Among 13 crystals that contain strontium, the workflow searches for one with a formation energy of −2.76 eV/atom within 0.10 eV/atom. The formation energy is obtained from PBE calculations in GPAW, one candidate at a time.

The following table gives the mean nearest-neighbour distance of the candidates, as obtained in earlier calculations.

```
candidate,structure,mean nearest-neighbour distance (Å)
SrGe2,I4/mmm,2.605
SrFeSe2N,P4/mmm,2.379
BaSrZrHfO6,F-43m,2.268
Sr2ZnP2,Ibam,2.737
SrZn2Ga2,P4/nmm,2.747
BaSr2Ru3O9,Cmmm,2.144
SrLaCoO4,Cmcm,2.101
SrTiAl2O6,Imm2,1.929
Sr2Si,Pnma,3.210
SrHgBi,P6_3/mmc,3.275
SrTiO3,P3m1,2.101
BaSrLi2H6,P4/mmm,2.097
Sr2NbAlO6,P4/mmm,2.101
```

Previous results for crystals that contain strontium point to a common trend, in which candidates with a larger mean nearest-neighbour distance mostly have a higher formation energy. This trend is used to pick the next candidate. The first crystal to be calculated is SrHgBi, and the result is −0.53 eV/atom. Because the value is too high, the search turns to SrFeSe2N, which has a smaller mean nearest-neighbour distance (2.379 Å). The calculation gives −0.45 eV/atom. Contrary to the rule of thumb, SrFeSe2N lies further from the target than the previous candidate. This shows that the mean nearest-neighbour distance is not the only factor, and the search goes on. To bring the value down, the next candidate should have a smaller mean nearest-neighbour distance. The choice is SrTiAl2O6, at 1.929 Å, which gives −2.83 eV/atom. This crystal is the one that was looked for, so the search ends here.